## Selecting crystals that contain cadmium by their formation energy: a worked example

This search goes through 8 crystals that contain cadmium to find one with a formation energy of -0.179 eV/atom, within 0.040 eV/atom. Candidates are calculated one by one with rev-vdW-DF2, using VASP 6.6.1. Before choosing, we collect what is already known. Earlier calculations provide the volume per atom for each candidate:

| candidate | volume per atom (Å³) |
|---|---|
| CdPbSeS (R3m) | 24.72 |
| Cd2Bi2Te5 (P-3m1) | 33.77 |
| MnCdCl4 (P2/m) | 23.77 |
| Cd2SeS (P4/mmm) | 21.81 |
| CdSn3S4 (C2/m) | 23.94 |
| Cd2PI (P3m1) | 31.91 |
| CdSn5O6 (P4mm) | 18.07 |
| CdGe2SnO5 (P3m1) | 14.80 |

Among crystals that contain cadmium, a larger volume per atom mostly goes with a higher formation energy, as earlier results show. We use this to choose among the candidates. We start with CdPbSeS, which gives -0.540 eV/atom. To raise the result, we choose a larger volume per atom. The candidate Cd2PI (31.91 Å³) gives -0.296 eV/atom. Too low. Following the rule of thumb, we pick Cd2Bi2Te5, with a larger volume per atom of 33.77 Å³. The result is -0.188 eV/atom. This result is within the tolerance, so this is the crystal being sought.